**Which of the crystals that contain sodium reaches the wanted mean nearest-neighbour distance?**

The goal is a mean nearest-neighbour distance of 2.7064 Å, within 0.0300 Å, among 13 crystals that contain sodium. We calculate candidates one by one with PBE in the unnamed code.

Below, each candidate comes with its known mean atomic mass.

| candidate | mean atomic mass (u) |
|---|---|
| NaO (P4_2/mmc) | 19.5 |
| NaLi3Nb2Sb2O12 (R3) | 33.3 |
| Na3NbSe4 (I-43m) | 59.7 |
| NaLiCO3 (C2/m) | 15.0 |
| K2NaAlP2 (Ibam) | 31.7 |
| K2NaInAs2 (Ibam) | 61.0 |
| Ba2NaTa3O10 (P4/mmm) | 62.5 |
| NaAlO2 (R-3m) | 20.5 |
| NaCa2Sb3O10 (P4/mmm) | 39.3 |
| NaLiCu2O4 (P-1) | 27.6 |
| NaAlHg2As2 (Ibam) | 100.2 |
| Na2TaNbS6 (R3) | 51.2 |
| Na6CuAuO4 (Cmmm) | 38.5 |

We choose candidates using a trend from earlier results for crystals that contain sodium: where the mean atomic mass is higher, the mean nearest-neighbour distance is mostly larger.

1. We start with Ba2NaTa3O10, which gives 2.1163 Å.
2. We need a higher result, so we take NaAlHg2As2, with a higher mean atomic mass of 100.2 u. The calculation gives 2.6890 Å.

This crystal matches the target of 2.7064 Å, and the search ends.